This section follows a search among 11 crystals of space group P2/m for a formation energy of −1.614 eV/atom, within 0.060 eV/atom, in which the candidates are calculated one at a time with PBEsol in Quantum ESPRESSO 7.5.

The mean nearest-neighbour distance of each candidate is already known from earlier calculations and is listed in the following table.

| candidate | mean nearest-neighbour distance (Å) |
|---|---|
| HfTiNb2N4 | 2.1604 |
| TiWCN | 2.1081 |
| NiCuSe2S2 | 2.2859 |
| Y3Sc2InN6 | 2.3183 |
| TiCrN2 | 2.0322 |
| TaNb3O8 | 1.9981 |
| Mg5Hg | 2.9979 |
| CrCoSb4 | 2.5489 |
| ScInN2 | 2.2532 |
| YIn5N6 | 2.3073 |
| Li2ZrNiS4 | 2.3736 |

In earlier results for crystals of space group P2/m, the mean nearest-neighbour distance and the formation energy have mostly risen together, so that a larger mean nearest-neighbour distance points to a higher formation energy. This serves as a guide for the search. The first candidate is Li2ZrNiS4, whose formation energy comes out as −1.167 eV/atom. Being too high, this points towards a smaller mean nearest-neighbour distance. The candidate ScInN2, with a mean nearest-neighbour distance of 2.2532 Å, gives −0.941 eV/atom. The result for ScInN2 has moved away from the target, against the rule of thumb, so the mean nearest-neighbour distance cannot be all that counts. The search nevertheless goes on. Since the result exceeds the target, we turn to a smaller mean nearest-neighbour distance and take TaNb3O8, with 1.9981 Å, which gives −2.636 eV/atom. Joining the last two results by a straight line suggests a mean nearest-neighbour distance of about 2.1519 Å for the target. Among the crystals not yet calculated, HfTiNb2N4, with 2.1604 Å, lies nearest, and its result is −1.594 eV/atom. The value lies within the tolerance, so this is the crystal the search was meant to find.